### Screening crystals that contain niobium for a target band gap

The aim is to find which of 11 crystals that contain niobium has a band gap of 4.45 eV, within 0.10 eV. The band gap is calculated for one candidate at a time with G0W0@PBE in VASP. The crystal structures were relaxed with PBEsol before these calculations. The candidates and their known mean atomic mass are as follows.

```
candidate                  mean atomic mass (u)
LiNbS2 (P6_3/mmc)                         40.99
NaNbO2 (P6_3/mmc)                         36.97
NaNbO3 (Amm2)                             32.78
NbFeBi (half-Heusler)                    119.24
KNbS3 (R3m)                               45.64
NaNbN2 (R-3m)                             35.98
NbIn2SbO8 (P2)                            47.69
YNbSi2O8 (I-4)                            30.50
Rb2KNbO8 (I-42m)                          35.91
NaNbS2 (P6_3/mmc)                         45.00
AgNbO3 (cubic perovskite)                 49.75
```

The candidates are crystals that contain niobium. For such crystals that contain niobium, earlier results link a higher mean atomic mass with a smaller band gap in most cases. The choice relies on this link.

NaNbO2 is calculated first and gives 2.16 eV.

Below target. Next is YNbSi2O8, chosen for its lower mean atomic mass (30.50 u), with the result 4.47 eV.

With this result the target of 4.45 eV is met, and the search stops after two runs.